This entry records a search among 14 crystals that contain boron for a minimum direct gap of 2.42 eV, within 0.10 eV. I run rSCAN in GPAW 26.7.0 for one candidate at a time. I used structures relaxed with PBE as input for these calculations. The candidates and their mean atomic masses, which are already known:

| candidate | mean atomic mass (u) |
|---|---|
| AlBN2 (P3m1) | 16.45 |
| Al3Ga2BP6 (P3m1) | 34.75 |
| Al5BP6 (Cm) | 27.63 |
| InBN2 (R-3m) | 38.41 |
| B2PN (P3m1) | 16.65 |
| ScBN2 (P3m1) | 20.95 |
| AlGaBN3 (P3m1) | 24.92 |
| InBP2 (R3m) | 46.89 |
| Al2InBN4 (Pm) | 29.45 |
| AlBN2 (R3m) | 16.45 |
| B4SbP3 (P-43m) | 32.24 |
| InBN2 (P3m1) | 38.41 |
| B4SbAs3 (P-43m) | 48.72 |
| AgBS2 (I-42d) | 45.70 |

Among crystals that contain boron, a higher mean atomic mass has mostly gone with a smaller minimum direct gap in earlier results, so I let that guide which candidate to try.

My first calculation is for InBN2 (R-3m). The result is 0.90 eV.

The result is too low. Next is Al5BP6, whose mean atomic mass is lower at 27.63 u, and it gives 1.46 eV.

To bring the value up I go to a lower mean atomic mass: ScBN2 at 20.95 u gives 2.43 eV.

I stopped here, since this crystal fits the target of 2.42 eV.